The question here is at which biaxial strain in the (0001) plane the volume per atom of ZrSnSe2S2 (P3m1) reaches 24.997 Å³, within 0.080 Å³. We answer it with rev-vdW-DF2 calculations in VASP 6.6.1. The available settings are limited to -2.4, -1.2, 0, +1.2 and +2.4 %.

At 0 %, the first calculation yields 24.217 Å³. Our current value is too low, and stretching a crystal usually gives it more volume. The search therefore moves to +2.4 %, which gives 24.985 Å³. The result is close enough to the target, so we are done after two runs.